The aim is to find, among 15 crystals that contain niobium, one with a density of states near the Fermi level of 0.65 states/eV per atom (tolerance 0.02 states/eV per atom). Each candidate is calculated in turn with PBEsol in SIESTA.

Each candidate's volume per atom, from earlier calculations:

```
candidate  structure  volume per atom (Å³)
Nb2Mo2CN3       P2/m                  10.2
NbMoS4          Cmmm                  18.9
ZrNbCN           R3m                  11.5
HfNbN2          Pmmn                  11.0
TaNbC           P3m1                  13.7
Nb2W2Mo         C2/m                  16.3
NbVN2           P3m1                  11.7
TiNbAl2         Pmmm                  16.2
Nb2CO           R-3m                  11.3
NbWC          P4/nmm                  12.9
NbN          WC type                  10.7
TaNbN2          P3m1                  12.9
ScNbH2          Pmmm                  11.3
Ta3NbP4           Pm                  15.8
NbV2C           Cmcm                  11.7
```

The choice is guided by earlier results for crystals that contain niobium: where the volume per atom is larger, the density of states near the Fermi level is mostly higher.

For TaNbC, the first candidate, the result is 0.30 states/eV per atom. Since the value is too low, we pick NbMoS4 with its larger volume per atom (18.9 Å³) and obtain 0.65 states/eV per atom. The result is within tolerance, so this is the crystal sought, and the search ends after two runs.